The question is at which share of Ni replaced by Co the volume per atom of Ni4Si3Ge (Pm) reaches 12.214 Å³, within 0.020 Å³. I answered it with PET-OMat-S calculations in UPET. Only the following settings are available for the runs: 0, 25, 50, 75 and 100 %.

Starting at 0 %, the run gives 12.494 Å³.

Too high on the first try, and that try was already at one end of the range. So the remaining candidates all lie on one side, and the next run uses 50 %, giving 12.314 Å³.

Fitting a straight line to the last two runs suggests 78 %. The closest setting on offer is 75 %, and the result is 12.225 Å³.

That is within the tolerance, so the search stops here.